The biaxial strain in the (0001) plane that gives Si4Ge3PbC2 (R3m) a chosen strain normal to the plane

At which biaxial strain in the (0001) plane does the strain normal to the plane of Si4Ge3PbC2 (R3m) reach 1.17 %? A deviation of 0.10 % is allowed. The runs use rev-vdW-DF2 in VASP. The settings at which a calculation may be performed are restricted to -2.4, -1.2, +1.2 and +2.4 %.

The first result is −0.39 %. It comes from the run at +1.2 %. So far the result was too low. It is known that a crystal that is stretched in a plane usually gets thinner across it. That pointed to −1.2 % as the next setting. The run gave 0.40 %. A linear estimate from the last two runs points to about −3.5 %. The run at −2.4 % is the nearest possible. Its value is 1.12 %. The target is met within the tolerance. That ends the search after three runs.